Which of these 10 crystals of space group R3m comes to a minimum direct gap of 1.187 eV, within 0.070 eV? Each is calculated in turn with PBE using CP2K. Before these calculations, the crystal structures had been relaxed with r2SCAN.

The table below gives the known mean atomic mass of every candidate.

```
candidate  mean atomic mass (u)
Lu2YAlN4                  65.23
Al2O3                     20.39
GeSiC2                    31.18
AgSbSeS                   85.17
K4ZnAsP                   46.81
ZrTiPb2O6                 64.95
HfSiC2                    57.65
GaIn4P5                   68.39
YAlGa2N4                  38.92
YSc2AlN4                  32.73
```

Within crystals of space group R3m, earlier results link a higher mean atomic mass to a smaller minimum direct gap in most cases. This points the search to the next candidate.

1. The first candidate is GaIn4P5, with a minimum direct gap of 0.468 eV.
2. Too low. The next candidate should have a lower mean atomic mass, so we take HfSiC2 (57.65 u). Its result is 1.312 eV.
3. Based on a straight line through the last two values, the target lies at a mean atomic mass of approximately 59.24 u. The closest candidate not yet calculated is ZrTiPb2O6, at 64.95 u, and its result is 2.764 eV.
4. Contrary to the expectation from its mean atomic mass, ZrTiPb2O6 is further from the target. We continue with this in mind. To lower the result, we choose Lu2YAlN4, whose mean atomic mass of 65.23 u is higher. The calculation gives 1.142 eV.

That settles the search: this crystal is the one wanted.